Consider TaMoAs2I2 (Cm). Calculations with PBE+D3(BJ) in VASP are used to find the strain along [010] under uniaxial stress at which its density equals 8.53 g/cm³, to within 0.01 g/cm³. We are restricted to the settings -2, -1, 0, +1 and +2 %, and no other runs can be performed.

Starting at -1 %, we find 8.48 g/cm³.
At this stage the value is too low. It is known that stretching a crystal usually lowers its density, and so the setting -2 % should bring the value closer to the target. The run gives 8.53 g/cm³.
This falls within the tolerance, and with it the search ends after two runs in all.